The task is to find, among 11 crystals of space group Imm2, one whose effective hole mass is 1.304 mₑ, within 0.050 mₑ. I calculate candidates one by one with LDA in GPAW 26.7.0. Before these calculations, PBEsol serves to relax the crystal structures.

The band gap of each candidate is known from earlier calculations and appears in the table below.

<table>
<tr><th>candidate</th><th>band gap (eV)</th></tr>
<tr><td>AlGa2As2P</td><td>1.173</td></tr>
<tr><td>GaB2P3</td><td>0.477</td></tr>
<tr><td>Nb2Sn2Pb4O13</td><td>1.385</td></tr>
<tr><td>AlGaInP3</td><td>1.359</td></tr>
<tr><td>TaNbN2</td><td>0.390</td></tr>
<tr><td>SiGeSn2O8</td><td>1.615</td></tr>
<tr><td>HfSiGeSnO8</td><td>2.233</td></tr>
<tr><td>Sn2Pb4P2O13</td><td>0.840</td></tr>
<tr><td>CaHfAl2O6</td><td>4.072</td></tr>
<tr><td>Ga5As3P2</td><td>0.839</td></tr>
<tr><td>Si4SnC5</td><td>0.881</td></tr>
</table>

I let earlier results for crystals of space group Imm2 guide the choice. In those, the effective hole mass is mostly larger where the band gap is larger.

First comes TaNbN2. Its effective hole mass is 0.162 mₑ. The result falls short, so a crystal with a larger band gap comes next. For HfSiGeSnO8 (2.233 eV) I get 1.589 mₑ. From the last two results, a straight line gives about 1.865 eV for the band gap. I take SiGeSn2O8 (1.615 eV), the nearest candidate left, and get 1.365 mₑ. A straight line through the last two results puts the target at a band gap of about 1.447 eV. Of the crystals left, Nb2Sn2Pb4O13 comes nearest (1.385 eV), and it gives 1.133 mₑ. The search stops here. Going by the results and the rule that guides the search, the crystal we want has a band gap from 1.385 eV to 1.615 eV. No remaining candidate falls there, and the nearest value I find is 1.365 mₑ, for SiGeSn2O8.